Setting the band gap of InN (wurtzite) by varying the share of In replaced by Al

The question is which share of In replaced by Al gives InN (wurtzite) a band gap of 1.5 eV, with a tolerance of 0.2 eV. LAK calculations in VASP 6.6.1 settle it. Before these calculations, all structures had been relaxed with PBE. Only the settings 0, 33.3, 50, 83.3 and 100 % are available for calculation, and no values in between can be run.

The first run, at 83.3 %, gives 3.9 eV. The value is too high. One run gives no direction, so the next run is at 33.3 %, giving 1.6 eV. That result is within the tolerance, and the search stops after two runs.